Share of Li replaced by Mg required for a target elastic constant C12 in Li (bcc)

Task: find the share of Li replaced by Mg at which the elastic constant C12 of Li (bcc) reaches 26 GPa, within 1 GPa. Calculations with PET-MAD-S 1.6 in UPET answer this. The available settings are limited to 0, 12.5, 62.5, 87.5 and 100 %. No other values can be run.

Run 1 is at 12.5 %: 13 GPa.

This is too low, and one run does not show which direction raises it. A second run at 62.5 % gives 26 GPa.

The target is met within the tolerance, which ends the search.